The mean nearest-neighbour distance of Bi2Te3 (R-3m) should come to 3.1350 Å, within 0.0007 Å. I searched for the biaxial strain in the (0001) plane that does this, using PBE+D3 in CP2K. We can only run it at -0.5, 0, +0.5 and +1 %.

At 0 %, the result was 3.1305 Å.

So far the value is too low. Since stretching a crystal usually moves its atoms apart, the next setting should be +1 %. It gives 3.1402 Å.

A straight line through the two latest results hits the target near +0.46 %. The nearest setting is +0.5 %, and there the result was 3.1353 Å.

This lies within the tolerance of the target. The search took three runs.